Among 10 crystals of two elements, we look for one with a density of 7.414 g/cm³, to within 0.200 g/cm³. Each candidate is calculated in turn, with r2SCAN in the unnamed plane-wave code.

We start from the known mean atomic mass of each candidate:

```
candidate	mean atomic mass (u)
TiGe2 (Immm)	64.38
W3Mo2 (Fmmm)	148.68
Gd2O3 (P-4m2)	72.50
MgAg3 (Cu3Au type)	86.98
TaSi (CsCl type)	104.52
Cu2O (Pn-3m)	47.70
Nb4Sn3 (I4/mmm)	103.96
TaSi2 (P6/mmm)	79.04
Na9Ga4 (Cmcm)	37.37
Ti2Pd (I4/mmm)	67.38
```

For crystals of two elements, earlier results suggest a simple rule: a higher mean atomic mass mostly means a higher density. We follow it here.

The first candidate is MgAg3, and its density comes out as 8.270 g/cm³. The value is too high. Going to a lower mean atomic mass, the next candidate is TaSi2 at 79.04 u, giving 9.069 g/cm³. TaSi2 does not follow the rule of thumb, as its result lies further from the target. So the mean atomic mass alone does not settle it, and we continue. Since the result is above the target, we pick TiGe2, with a lower mean atomic mass of 64.38 u. Result: 6.691 g/cm³. A linear estimate from the last two results points to a mean atomic mass of roughly 68.84 u. The closest remaining candidate is Ti2Pd, at 67.38 u, which gives 7.026 g/cm³. Below the target, so we choose Gd2O3, whose mean atomic mass of 72.50 u is higher, and obtain 7.383 g/cm³. This crystal meets the target, and we stop after five runs.